Calculations with PBE, carried out in ABINIT 10.8.3, are used to find the biaxial strain in the (001) plane at which GaIn3N4 (Pm) has a density of 6.595 g/cm³, to within 0.020 g/cm³. At settings other than -2, -1, 0, +1 and +2 %, no runs could be done.

A first run is made at 0 %. It gives 6.520 g/cm³.

The current result is too low, and stretching a crystal usually lowers its density. This fixes the side on which the next setting is chosen. At -2 % the calculation gives 6.680 g/cm³.

A straight line through the last two runs reaches the target at about -0.9 %. The nearest available setting is -1 %, which gives 6.599 g/cm³.

This lies within the tolerance, and the search ends after three runs.